At what pressure does the mean nearest-neighbour distance of YSc2N3 (Immm) come to 2.2679 Å, within 0.0010 Å? To answer this, we ran calculations with r2SCAN in VASP at a sequence of settings. Only the settings 0, 2, 4, 6 and 8 GPa were available for runs, and no values between them have been computed.

A first run at 6 GPa yielded 2.2532 Å. The value obtained so far was too low, and since pressure usually brings the atoms closer together, the search moved to 4 GPa, which gave 2.2602 Å. From a linear estimate based on the last two runs we expected the target at about 1.8 GPa, so we ran at 2 GPa, the closest setting available, and obtained 2.2674 Å. That is close enough to the target of 2.2679 Å, and no further runs were needed.